The aim of this series of runs is to find the pressure at which the band gap of ZrGeO4 (P-4m2) reaches 0.96 eV, within 0.01 eV. Each run is an LDA calculation in SIESTA. The geometries come from an earlier relaxation with PBEsol and were kept as they were for the present calculations. Because runs are possible only at 0, 3, 6 and 12 GPa, any setting outside this list lies beyond what the data set can address.

The first run, at 0 GPa, gives 0.90 eV. The search began at one end of the settings, where the result turned out too low. Only one direction was left open after that, and the following run, at 3 GPa, gave 0.96 eV. That result lies close enough to the target of 0.96 eV, and no further runs were needed.